**Search over pressure for a target mean nearest-neighbour distance in AlAs (zinc blende)**

For AlAs (zinc blende) we set out to find the pressure at which its mean nearest-neighbour distance reaches 2.4365 Å, within 0.0030 Å, by calculation with PBE+D4 in CP2K. The set of settings we were able to run comprises 0, 2, 4 and 6 GPa and nothing else.

The first run, at 0 GPa, gave 2.4560 Å. The value obtained so far was too high, and since pressure usually brings the atoms closer together, the search moved to 4 GPa, which gave 2.4159 Å.

Following a straight line through the previous two results, we expected to meet the target at about 1.9 GPa. The closest available setting, 2 GPa, gave 2.4349 Å. The result matches the target of 2.4365 Å within the tolerance, and with three runs made the search was finished.